Task for AlB3N4 (P3m1): tune the biaxial strain in the (11-20) plane until the minimum direct gap hits 4.684 eV, within 0.030 eV. All runs use PBE in CP2K. We can run the calculations only at -2, -1, 0, +1 and +2 %.

First run at 0 %: 4.888 eV.

Above target, direction unknown. Second run at +2 %: 4.474 eV.

From the last two runs a straight line gives roughly +1.0 %. We take +1 % as the nearest setting. Result: 4.681 eV.

This meets the target of 4.684 eV, so no further runs are needed.